# Finding the strain along [100] under uniaxial stress for a target volume per atom in Al3As2P (I-4m2)

For Al3As2P (I-4m2), the strain along [100] under uniaxial stress is varied until the volume per atom reaches 21.719 Å³, within 0.010 Å³. Each value comes from LDA in Quantum ESPRESSO. Runs are only possible at the settings 0, +0.75, +1.5 and +2.25 %.

Starting at 0 %, the result is 21.565 Å³.

The value so far is too low. Since stretching a crystal usually gives it more volume, the next setting is +1.5 %, which gives 21.717 Å³. This is within the tolerance, so the search ends.